The question was at which pressure the mean nearest-neighbour distance of AlAgS2 (I-42d) reached 2.3380 Å, within 0.0010 Å. We answered it with vdW-DF-cx calculations in SIESTA. Runs were possible only at 0, 1, 2 and 3 GPa.

A first run at 0 GPa came out at 2.3479 Å.
We had a value that was too high. The physics was clear: pressure usually brings the atoms closer together. So 1 GPa came next. Its result was 2.3378 Å.
This was within the tolerance. The search stopped.